Our task is to find the pressure for which the volume per atom of LiScS2 (R-3m) comes to 17.4 Å³, allowing a deviation of 0.1 Å³. The calculations are done with PET-OMat-S in UPET. The calculations can only be run at the following settings: 0, 2, 4 and 8 GPa.

At 0 GPa, the starting point, the calculation yields 18.0 Å³.

The result so far is too high. Since pressure lowers the volume per atom, the next setting should lie on the side that corrects this, so we ran 2 GPa, which gave 17.4 Å³.

That is close enough to the target of 17.4 Å³, and no further runs were needed. In total the search took two runs.